Which pressure gives AlGaIn2N4 (P3m1) the band gap we want

Using revPBE in SIESTA, we look for the pressure at which AlGaIn2N4 (P3m1) reaches a band gap of 0.64 eV, allowing 0.01 eV either way. The available settings are 0, 3, 6, 9 and 12 GPa, and no others can be run.

Our first run is at 0 GPa, with a result of 0.55 eV. The first run already used the setting at one end of the range, and the result came out too low. That leaves only the settings on one side, so the next run uses 6 GPa, which gives 0.71 eV. The last two runs, joined by a straight line, point to about 3.4 GPa. So we take 3 GPa, the closest available setting, which gives 0.64 eV. The target of 0.64 eV is met within the tolerance, and the search ends here.